This part looks for a crystal among 11 crystals of space group P-6m2 that contain oxygen whose maximum zone-centre phonon frequency without LO shift is 683.2 cm⁻¹, with a tolerance of 6.0 cm⁻¹. Candidates are calculated one after the other with PBEsol, using the unnamed plane-wave code. For each candidate, the bulk modulus has been calculated before, and the values are given in the table below.

```
candidate,bulk modulus (GPa)
ScGaIn2O6,174.58
LaLuO3,110.28
AlGaIn2O6,191.47
Sc2AlGaO6,200.48
ScAlBi2O6,155.78
In2AgAuO4,128.96
Sc2GaInO6,178.10
LuGaIn2O6,163.75
TaVCO,253.55
Lu2ScAlO6,178.52
Sc2AgAuO4,143.59
```

Previous results for crystals of space group P-6m2 that contain oxygen indicate that the maximum zone-centre phonon frequency without LO shift is mostly higher where the bulk modulus is higher. This relation guided the search.

TaVCO is calculated first, with a result of 691.8 cm⁻¹. The value is too high. The next choice is therefore Sc2AlGaO6, which has a lower bulk modulus of 200.48 GPa, and its result is 740.3 cm⁻¹. With Sc2AlGaO6, the value moved away from the target instead of closer, which shows that the bulk modulus does not decide everything. The search therefore continues. Since the result is above the target, a crystal with a lower bulk modulus is chosen next. This is LuGaIn2O6, whose bulk modulus is 163.75 GPa, and it gives 679.1 cm⁻¹. With 679.1 cm⁻¹, LuGaIn2O6 is close enough to 683.2 cm⁻¹, and the search ends after three runs.